Finding the thickness of a film with (100) faces that gives WP2 (C2/m) a chosen surface energy

For WP2 (C2/m), the question is at which thickness of a film with (100) faces the surface energy reaches 1.563 J/m², within 0.004 J/m². Calculations with PET-MAD-S 1.6 in UPET answer it one run at a time. The calculations can only be carried out at a fixed set of settings, namely 3.7, 7.4, 11.2 and 14.9 Å.

A first calculation at 11.2 Å yields 1.576 J/m².

Since the result lies above the target and one run says nothing about the trend, a second run follows at 7.4 Å. The result is 1.565 J/m². The target of 1.563 J/m² has now been reached closely enough, and the search finishes after two runs.